# Picking from sheets that contain tellurium the crystal closest to a target maximum atomic spin moment

We look among 9 sheets that contain tellurium for one whose maximum atomic spin moment is 4.16 μB, to within 0.10 μB. Each candidate is calculated separately with PBE in VASP. For every candidate, the mean nearest-neighbour distance is available from earlier calculations. They are listed below.

<table>
<tr><th>candidate</th><th>mean nearest-neighbour distance (Å)</th></tr>
<tr><td>CrTe2</td><td>2.70</td></tr>
<tr><td>PtMoTe4</td><td>2.70</td></tr>
<tr><td>MnAlBiTe4</td><td>2.89</td></tr>
<tr><td>CoNiTeSe</td><td>2.39</td></tr>
<tr><td>VWTeSe3</td><td>2.56</td></tr>
<tr><td>CoCuTeSe</td><td>2.44</td></tr>
<tr><td>Zr2HfMoTe8</td><td>2.84</td></tr>
<tr><td>MnGaBiTe4</td><td>2.87</td></tr>
<tr><td>MnBi2Te4</td><td>3.00</td></tr>
</table>

Earlier results on sheets that contain tellurium link the two properties. Where the mean nearest-neighbour distance is larger, the maximum atomic spin moment is mostly larger as well, and this guides which candidate to try.

Starting with VWTeSe3, we get a maximum atomic spin moment of 0.67 μB. The result is below the target, so we move to a larger mean nearest-neighbour distance. MnBi2Te4 has 3.00 Å and gives 4.22 μB. That matches the target of 4.16 μB, so this crystal is the one, found after two runs.